The task is to find the biaxial strain in the (0001) plane at which RuMo (WC type) has a density of 11.22 g/cm³, to within 0.02 g/cm³. The calculations use PBE in GPAW. Keep in mind that runs are possible only at -0.8, 0, +0.8 and +1.6 %.

We begin with 0 %, which gives 11.10 g/cm³. So far the result is too low. We know that stretching a crystal usually lowers its density, and this tells us which side to move to. The next setting is -0.8 %, and it gives 11.23 g/cm³. With this, we are within the tolerance of the target, and no further runs are needed.